The aim is to find the pressure at which the lattice parameter b of KNaTa2O6 (Amm2) reaches 5.5894 Å within 0.0050 Å. Each run uses PET-OMat-S in UPET. Only the settings 0, 2.5, 5, 7.5 and 10 GPa are available for calculation.

Run 1 is at 10 GPa and gives 5.5717 Å.

The last result was too low. The relevant physical fact is that pressure usually shortens the lattice parameters. Accordingly, 7.5 GPa was chosen next. This run gave 5.5922 Å.

This is within the tolerance. The search is complete.

Interpolation between the runs puts exactly 5.5894 Å at about 7.84 GPa.